Among 10 crystals of space group C2/m, I searched for one with a maximum zone-centre phonon frequency without LO shift of 291.02 cm⁻¹, within 20.00 cm⁻¹. The calculations used PET-OMat-S in UPET, one candidate per run.

From earlier calculations we have the mean nearest-neighbour distance for each candidate:

```
candidate,mean nearest-neighbour distance (Å)
Ge4C,2.12
Co3IrSi8,2.33
YSc7N8,2.24
Co2Rh,2.50
ScBiN2,2.28
Al8Ge3C3,2.12
Y3Al4N7,2.07
ZrTaNb4N6,2.21
ZnCu6,2.56
Ni7Pd,2.48
```

For crystals of space group C2/m, earlier results link the two properties in opposite directions. Those with a larger mean nearest-neighbour distance mostly have a lower maximum zone-centre phonon frequency without LO shift. I picked candidates on that basis.

The search began with Al8Ge3C3. That gives 714.69 cm⁻¹. That is too high. So the next candidate has a larger mean nearest-neighbour distance: Co2Rh, at 2.50 Å. It gives 253.78 cm⁻¹. The last two results, on a straight line, reach the target at a mean nearest-neighbour distance near 2.47 Å. Among the candidates left, Ni7Pd is nearest with 2.48 Å. It comes out at 298.68 cm⁻¹. That matches the target of 291.02 cm⁻¹. The search ends with this crystal, after three runs.